The task is to determine the biaxial strain in the (0001) plane at which the minimum direct gap of WMoSe2S2 (P3m1) reaches 1.18 eV, within 0.02 eV. This is addressed by calculations with GFN1-xTB in tblite. Calculations are available only at the following settings: 0, +1, +2 and +3 %.

The starting point is 0 %. The result there is 1.24 eV. With the first run at the limit of the range giving too high a value, the remaining settings all lie on one side of it. Of these, +2 % is taken next. The result is 1.05 eV. From a straight line through the previous two points, the target should be reached at roughly +0.6 %. The next run, at +1 %, gives 1.14 eV. The target of 1.18 eV lies between the results for the neighbouring settings 0 % and +1 %, but neither result is within the tolerance. The closest is +1 %, with 1.14 eV. A straight line between the two results reaches the target at about +0.6 %.